# Search over the strain along [100] under uniaxial stress for a specified density in Ge5Pb (C2/m)

For Ge5Pb (C2/m), we look for the strain along [100] under uniaxial stress giving a density of 5.82 g/cm³, accepting results within 0.01 g/cm³. The calculations use PBE in Quantum ESPRESSO. No intermediate settings are available, as runs are limited to -1.5, 0, +1.5 and +3 %.

At 0 %, the initial run yields 5.90 g/cm³. At this point the result is too high. It is known that stretching a crystal usually lowers its density, so the search moves to +1.5 %, obtaining 5.86 g/cm³. A linear estimate from the last two results puts the target at roughly +3.0 %, so the next run is at +3 %. It gives 5.82 g/cm³. This lies within the tolerance, so the search ends.

The following table records each of the runs in turn, from first to last.

```
strain (%)	density (g/cm³)
0	5.90
1.5	5.86
3	5.82
```